### Adjustment of volume per atom to reach a specified pressure for VN (rock salt)

The volume per atom required for the pressure of VN (rock salt) to reach -13.2 GPa, within a tolerance of 1.0 GPa, is located by a series of PBE runs in VASP. Runs could be performed at 8.49, 8.715, 8.717, 8.72, 8.793 and 9.156 Å³ only.

An initial run at 8.72 Å³ yields 0.5 GPa. The current value was too high. Given that a smaller volume means a higher pressure, a run at 9.156 Å³ was carried out, and -13.4 GPa was found. The result falls within the tolerance, and the search was terminated at this point. The setting corresponding to exactly -13.2 GPa is estimated by interpolation at roughly 9.1497 Å³.